Finding the pressure that gives Ga2AsP (P3m1) the wanted volume per atom

At which pressure does the volume per atom of Ga2AsP (P3m1) come to 22.1 Å³, within 0.1 Å³? We answer this with calculations using PBE in GPAW 26.7.0. The settings available for the runs were 0, 1.5, 3 and 4.5 GPa, and no others.

At 3 GPa, the first calculation gives 21.7 Å³. The value so far is too low. Since pressure lowers the volume per atom, the next setting should lie on the side that corrects this, so we try 0 GPa, which gives 22.6 Å³. A straight line through the last two runs reaches the target at about 1.7 GPa. The nearest available setting is 1.5 GPa, which gives 22.1 Å³. That is close enough to the target of 22.1 Å³, and the search stops after three runs.